Here the question was which of 8 crystals of four elements reaches a basal-plane lattice thermal conductivity at 300 K of 6 W/(m K), to within 1 W/(m K). The candidates were done one after another with PET-MAD-S 1.6 in UPET 0.3.1. The table below gives the mean atomic mass of each candidate, which was known in advance.

```
candidate          mean atomic mass (u)
Tl2CuAgTe4 (I-4)                  136.3
Al3GaInP5 (R3m)                    42.0
LiAlGeO4 (I-4)                     24.4
ZnCd2SeS2 (I-4m2)                  72.2
HfTiGe2O8 (I-4)                    41.6
In5SbAsP3 (R3m)                    86.4
In2CuAgTe4 (I-4)                  113.9
AlInAsP (P3m1)                     61.9
```

Earlier results for crystals of four elements show that those with a higher mean atomic mass mostly have a lower basal-plane lattice thermal conductivity at 300 K. That gives a sensible way to choose which candidate to try.

Starting with LiAlGeO4, the calculated basal-plane lattice thermal conductivity at 300 K is 10 W/(m K). That is too high, so the next candidate should have a higher mean atomic mass: HfTiGe2O8, with a mean atomic mass of 41.6 u. It gives 6 W/(m K). That is close enough to 6 W/(m K), so the search stops with this crystal.